Screening crystals that contain zirconium for a target minimum direct gap

Which of 12 crystals that contain zirconium has a minimum direct gap of 3.126 eV, within 0.100 eV? We calculate the minimum direct gap one candidate at a time with r2SCANh in VASP 6.6.1. These calculations start from structures relaxed with PBEsol.

The following table gives the known mean atomic mass of every candidate.

| candidate | mean atomic mass (u) |
|---|---|
| Zr3TiO8 (C222) | 37.46 |
| PbZrO3 (cubic perovskite) | 69.28 |
| ZrSi2O6 (C2) | 27.04 |
| Ba4ZrTiSn2O12 (I4/mmm) | 55.89 |
| ZrTeO4 (Cmmm) | 47.14 |
| ZrO2 (P4_2/nmc) | 41.07 |
| ZrHf2TiO8 (P-42m) | 52.01 |
| Sr2ZrO4 (I4/mmm) | 47.21 |
| ZrTiPb2O6 (I4/m) | 64.95 |
| Zr2TeS3 (R-3m) | 67.70 |
| ZrSnPb2O6 (P4/mmm) | 72.03 |
| ZrHfTi2O8 (Imm2) | 41.12 |

Among crystals that contain zirconium, previous calculations indicate that those with a higher mean atomic mass tend to have a smaller minimum direct gap. The search uses this trend.

The search begins with ZrSi2O6. Its calculated minimum direct gap is 6.921 eV. The result exceeds the target. We turn to ZrTiPb2O6, whose mean atomic mass is higher at 64.95 u, and obtain 3.446 eV. The last two results, joined by a straight line, point to a mean atomic mass of roughly 68.44 u. Zr2TeS3, with 67.70 u, is nearest among those left and returns 0.216 eV. Outcome of the search: no match. The guiding rule and the data so far call for a mean atomic mass between 64.95 u and 67.70 u. No untried candidate lies in this window. Across three runs, the closest value, 3.446 eV, was obtained for ZrTiPb2O6.